For BaTiO3 (cubic perovskite), we look for the biaxial strain in the (110) plane that gives a strain normal to the plane of 0.8 % (within 0.2 %). Calculations with PBE in ABINIT 10.8.3 will tell us. Runs are possible at -3, -1.5, +1.5 and +3 %, and at no other setting.

We start at +3 %. The result is -1.6 %. Physics tells us that a crystal that is stretched in a plane usually gets thinner across it. The value is too low, so we step to -1.5 %. The result is 0.9 %. That is within the tolerance, so the search ends.